Films that contain sulfur: search by electron affinity

Target: an electron affinity of 3.684 eV ± 0.090 eV, among 11 films that contain sulfur. Each electron affinity is calculated individually with PBE0@PBE in GPAW. Structure relaxation was done earlier, with PBE.

The band gap of each candidate is known from earlier calculations:

```
candidate,crystal structure,film,band gap (eV)
Ge2SnTe2S(010),Cm,6.3 Å,1.6
Al2CS(11-20),R3m,3.5 Å,3.4
Cd3TeSeS(100),Imm2,8.9 Å,2.6
HfSnS4(110),I4_1/a,6.6 Å,1.5
Cd2TeS(11-20),R3m,8.9 Å,2.8
NaYS2(11-20),R-3m,4.0 Å,4.9
Ge4Se5S3(100),C2,10.2 Å,2.9
Zn2SeS(010),Pmc2_1,6.8 Å,3.6
Ge3SO5(001),–,"11 Å, S at the surface",3.5
Si5S2O8(0001),–,"9 Å, S at the surface",4.9
ZnCd2SeS2(11-20),P3m1,4.1 Å,3.9
```

Previous results for films that contain sulfur show band gap and electron affinity moving in opposite directions in most cases, with a larger band gap usually paired with a smaller electron affinity. This guides the selection.

The search begins with Si5S2O8(0001), whose electron affinity is 3.464 eV. That is too low, so a crystal with a smaller band gap comes next: ZnCd2SeS2(11-20), with a band gap of 3.9 eV. It gives 3.188 eV. For ZnCd2SeS2(11-20), the result moved the wrong way. The band gap is evidently not the only factor. Since the value is too low, we choose Al2CS(11-20), whose band gap is smaller at 3.4 eV. The result is 2.432 eV. This runs against the rule of thumb. The result for Al2CS(11-20) lies further from the target, so the band gap does not tell the whole story. Since the value is too low, we choose Ge2SnTe2S(010), whose band gap is smaller at 1.6 eV. The result is 3.716 eV. This crystal meets the target of 3.684 eV within tolerance, so the search stops.